The task is to find the biaxial strain in the (110) plane for which the volume per atom of AlAs (zinc blende) equals 23.122 Å³, allowing 0.050 Å³. Runs are done with r2SCAN in VASP. Calculations are limited to the settings -1.6, -0.8, 0, +0.8 and +1.6 %.

First run at 0 %: 22.863 Å³.

+0.8 % next, because the value is too low and stretching a crystal usually gives it more volume. Result: 23.126 Å³. This is close enough to 23.122 Å³, so the search ends here, after two runs.